For ZnTe (wurtzite), we search for the strain along [0001] under uniaxial stress at which the band gap equals 2.24 eV within 0.01 eV. All runs use HSE06 in VASP. We take the crystal structures from an earlier relaxation with PBEsol. Only 0, +0.8, +1.6 and +2.4 % are available as settings for the runs.

The search begins at 0 %, which gives 2.33 eV.

The run at the extreme setting returns a value above the target. This leaves settings on one side only, and the next candidate there is +1.6 %. It yields 2.20 eV.

The last two runs, joined by a straight line, reach the target near +1.11 %. The run at +0.8 %, the nearest setting, returns 2.27 eV.

The search ends without a match. Settings +0.8 % and +1.6 % lie next to each other and enclose the target 2.24 eV, yet both miss the tolerance. We report +0.8 % as the closest, at 2.27 eV, and estimate by linear interpolation that the target corresponds to about +1.14 %.